Screening crystals that contain selenium to match a target Fermi velocity

Which of 12 crystals that contain selenium had a Fermi velocity of 6.72 ×10⁵ m/s, within 0.30 ×10⁵ m/s? To find out, we calculated the Fermi velocity of one candidate at a time, using PBE in CP2K 2026.2. As a first step, done beforehand, the crystal structures had been relaxed with PBEsol.

We already had the mean atomic mass of all candidates, as shown in the table below.

| candidate | mean atomic mass (u) |
|---|---|
| CoPdSeO (R3m) | 65.08 |
| CoSe (NiAs type) | 68.95 |
| NaVSe2 (R-3m) | 57.97 |
| BaHfSe2 (R3m) | 118.44 |
| KTiSeO (Pmm2) | 45.48 |
| Ti2Se (CdI2 type) | 58.23 |
| SrTaSe2 (P-6m2) | 106.63 |
| CoHgSeO (P3m1) | 88.62 |
| LiTiSe2 (P-3m1) | 53.19 |
| YSe (rock salt) | 83.94 |
| HgSe (rock salt) | 139.78 |
| GaInSe2 (P4/mmm) | 85.62 |

Among crystals that contain selenium, a higher mean atomic mass had mostly gone together with a higher Fermi velocity in earlier results. This pattern helped us decide which candidate to try. We started with CoPdSeO. Its Fermi velocity was 2.03 ×10⁵ m/s. The last value was too low, so we looked for a higher mean atomic mass. With 118.44 u, BaHfSe2 fit, and it gave 1.98 ×10⁵ m/s. Against the rule of thumb, BaHfSe2 took us further from the target. This showed that the mean atomic mass alone did not decide the result, and the search went on. Since the value was too low, the next candidate needed a higher mean atomic mass. We took HgSe (139.78 u), which gave 6.83 ×10⁵ m/s. This crystal met the target of 6.72 ×10⁵ m/s within the tolerance, so we stopped.